# Screening crystals that contain scandium for a given maximum zone-centre phonon frequency without LO shift

This brief looks among 9 crystals that contain scandium for one with a maximum zone-centre phonon frequency without LO shift of 593 cm⁻¹, with a tolerance of 20 cm⁻¹. Runs use SevenNet-l3i5 in SevenNet 0.13.0, one candidate at a time. Earlier calculations give the volume per atom of each candidate:

| candidate | structure | volume per atom (Å³) |
|---|---|---|
| Sc3In5N8 | P-42m | 15.468 |
| Sc2CO | R3m | 14.814 |
| Sc2AlInN4 | P2/m | 11.261 |
| Sc2AlInO6 | R3 | 11.343 |
| LiScZrHfO6 | I-4 | 12.652 |
| LiScTaS4 | P2/m | 19.417 |
| Sc3CuO | Pm-3m | 16.165 |
| ScAu2 | cubic Laves | 19.691 |
| ScTaGe2O6 | P4/mmm | 12.997 |

Within crystals that contain scandium, earlier results link a larger volume per atom to a lower maximum zone-centre phonon frequency without LO shift in most cases. I let this steer the search.

The search begins with Sc3CuO, with a maximum zone-centre phonon frequency without LO shift of 391 cm⁻¹. Since the value falls short, I move to a smaller volume per atom and choose ScTaGe2O6 (12.997 Å³). The result is 782 cm⁻¹. Drawing a straight line through the last two points, I expect the target at a volume per atom of roughly 14.528 Å³. I pick Sc2CO (14.814 Å³) and get 690 cm⁻¹. Too high. I pick Sc3In5N8, with a larger volume per atom of 15.468 Å³, and get 591 cm⁻¹. This is the crystal I was looking for, so the search ends here.